To determine at which biaxial strain in the (0001) plane the volume per atom of KAs4IO6 (P6/mmm) comes to 20.152 Å³ (within 0.020 Å³), we performed a series of PET-OMat-S calculations with UPET 0.3.1. Runs can be carried out only at 0, +0.5, +1 and +1.5 %, with no intermediate settings.

The first run, at 0 %, gives 19.854 Å³.

So far the value is too low. It is known that stretching a crystal usually gives it more volume, and the search therefore continues with +1 %, for which we obtain 20.152 Å³.

Since this is within the tolerance, the search is complete after two runs.